At what strain along [11-20] under uniaxial stress does the volume per atom of TiMoSe2S2 (P3m1) reach 18.78 Å³, within 0.01 Å³? Calculations with LDA in CP2K were used to find out. Calculations are available only at the following settings: 0, +0.5, +1 and +1.5 %.

The search begins at 0 %, which gives 18.65 Å³. The value so far is too low. Since stretching a crystal usually gives it more volume, the next setting to try is +1 %, which gives 18.74 Å³. A straight-line estimate through the last two runs lands at about +1.44 %. Since +1.5 % is the nearest available setting, that was run next, giving 18.78 Å³. That is close enough to the target of 18.78 Å³, and the search ends.